### The distance to the site's neighbours of Zr2TiGeO8 (Cm) as a function of share of O replaced by N: work so far

At which share of O replaced by N does Zr2TiGeO8 (Cm) reach a distance to the site's neighbours of 2.02 Å, within 0.01 Å? We settle this with PBEsol calculations done in VASP 6.6.1. We can run the calculation at 0, 4.17, 6.25 and 12.5 %, but not at settings between these values.

Our first calculation was done at 6.25 %. It gives 2.11 Å. This is too high. A single run says nothing about which way the value moves, so we tried 0 % as well and got 2.02 Å. This lies close enough to the target value of 2.02 Å, so no further runs are needed.